The aim is to find the shear strain between [100] and [010] at which GeSn (Fmmm) has a Fermi velocity of 9.49 ×10⁵ m/s (tolerance 0.01 ×10⁵ m/s). Calculations were run with r2SCAN in GPAW 26.7.0. The available settings are limited to 0, +1.2, +2.4 and +3.6 %.

The search begins at 0 %, which yields 9.64 ×10⁵ m/s. The first run used a setting at one end of the available range, and its value was too high. Only settings on one side therefore remain, and the next is +1.2 %, which gives 9.59 ×10⁵ m/s. A straight line through the last two runs reaches the target at about +3.6 %. The nearest available setting is +3.6 %, which gives 9.36 ×10⁵ m/s. From a linear estimate the target should lie at roughly +2.2 %. The run is made at +2.4 %, the closest available setting, and returns 9.49 ×10⁵ m/s. This is within the tolerance of the target, so the search ends here.